Target for this search: an in-plane stress of -3.1 GPa for InP (zinc blende), within 0.3 GPa, set by choosing the biaxial strain in the (001) plane. The runs are done with PBEsol in VASP. Runs are possible only at the following settings: -3, -1.5, +1.5 and +3 %.

A first run at +3 % comes out at 2.4 GPa. The value so far is too high. Because more stretching needs more tensile stress, the next run uses +1.5 %, which gives 1.3 GPa.

Next, -3 % is chosen as the setting nearest to -4.5 %, where a straight line through the last two runs meets the target. It gives -2.9 GPa. This meets the target: at -3 % the value is -2.9 GPa, after three runs.